Which of 9 crystals that contain zirconium has an electron–phonon coupling constant of 0.352, within 0.008? Candidates are calculated one at a time, using PBEsol in the unnamed plane-wave code.

Earlier calculations give the Drude plasma energy of each candidate:

| candidate | Drude plasma energy (eV) |
|---|---|
| Zr2HfC2N (P3m1) | 5.2 |
| ZrMoN (P3m1) | 4.5 |
| ZrTaSi (P4/nmm) | 4.1 |
| ZrSi2 (Fddd) | 5.4 |
| ZrAlCu2 (Heusler) | 5.4 |
| ZrTiCN (R3m) | 6.1 |
| ZrTaN (P4/nmm) | 5.3 |
| ZrHf2C2N (P-3m1) | 5.3 |
| Zr2HfN3 (I4/mmm) | 8.0 |

Earlier results for crystals that contain zirconium show a trend. Those with a higher Drude plasma energy mostly have a larger electron–phonon coupling constant. This guides the choice. The first candidate is ZrHf2C2N. Its electron–phonon coupling constant comes out at 0.283. The value lies below the target. A candidate with a higher Drude plasma energy is needed. ZrTiCN, at 6.1 eV, gives 0.474. The value lies above the target. A candidate with a lower Drude plasma energy is needed. ZrSi2, at 5.4 eV, gives 0.356. The result matches 0.352. This crystal is the answer.